The band gap is calculated with r2SCAN in VASP 6.6.1 for one candidate at a time, until one of 9 crystals that contain oxygen gives 4.4 eV within 0.2 eV.

The formation energy of each candidate is known from earlier calculations and is listed below.

| candidate | structure | formation energy (eV/atom) |
|---|---|---|
| Tl3AsO3 | R3m | -0.95 |
| BaCaZr2O6 | Cmcm | -3.60 |
| Sc4GeO8 | C2/m | -3.31 |
| MgHg3O4 | Pm | -0.88 |
| Na6AgAuO2 | Fm-3m | -0.85 |
| LaTiRuSnO6 | F-43m | -2.39 |
| SrCaHfPbO6 | F-43m | -2.71 |
| Ca2ZrSnO6 | Pm | -2.96 |
| LaLu5ScAlO12 | Cm | -3.73 |

Among crystals that contain oxygen, a higher formation energy has mostly been found together with a smaller band gap in earlier calculations, and the search is guided accordingly.

Sc4GeO8 is calculated first, giving 3.9 eV.

Too low. A lower formation energy is chosen next, that of BaCaZr2O6 (-3.60 eV/atom), which yields 4.0 eV.

Since the value is too low, LaLu5ScAlO12 is calculated next for its lower formation energy of -3.73 eV/atom. The result is 4.4 eV.

The search among the crystals ends here, since this one fulfils the condition.